## A target effective electron mass among crystals that contain indium

We look for an effective electron mass of 0.56 mₑ, within 0.04 mₑ, among 15 crystals that contain indium. The candidates are calculated one after the other with optB88-vdW, run in SIESTA.

Earlier calculations give the band gap of each candidate. The table below lists these values.

| candidate | structure | band gap (eV) |
|---|---|---|
| InBN2 | R3m | 0.82 |
| Al2GaInP4 | Pm | 1.47 |
| Sc2GaInO6 | R3 | 2.95 |
| KInP2S7 | C2 | 1.82 |
| AlGaInP3 | P3m1 | 0.77 |
| AlIn2Cu3O6 | C2/m | 0.53 |
| InTeI | P2_1/c | 0.84 |
| YScIn2N4 | Pmm2 | 1.15 |
| LiInH2F2 | R3m | 2.05 |
| LiInNCl | R3m | 0.98 |
| CaMgInAgSe4 | I-4 | 1.19 |
| Zn2InPN4 | I-4 | 1.44 |
| AlIn3N4 | Cm | 0.32 |
| GaInS2 | P-6m2 | 0.71 |
| Al2GaInN4 | Pm | 1.66 |

In earlier results for crystals that contain indium, crystals with a larger band gap mostly show a larger effective electron mass. The choice of candidate follows this trend.

We begin with AlGaInP3. Its effective electron mass comes out as 0.11 mₑ. That is too low, so next we pick a crystal with a larger band gap: Al2GaInP4, at 1.47 eV. It gives 0.24 mₑ. The value is below the target. We therefore choose LiInH2F2, which has a larger band gap of 2.05 eV, and obtain 0.56 mₑ. This is within the tolerance of the target, so this crystal is the one we were looking for.